The aim is to find the strain along [001] under uniaxial stress at which the density of Cs2SrV4O12 (P4/mmm) comes to 3.544 g/cm³, within 0.005 g/cm³, using PBEsol calculations in VASP. Calculations can be carried out only at the following settings: -3, -1.5, 0, +1.5 and +3 %.

The first run, at -1.5 %, gives 3.597 g/cm³. Physically, stretching a crystal usually lowers its density. The value so far being too high, the next run uses 0 % and produces 3.571 g/cm³.

From a linear estimate through the last two runs, the target lies near +1.6 %. The run at +1.5 %, the closest available, gives 3.545 g/cm³. Here the result falls within the tolerance, which concludes the search.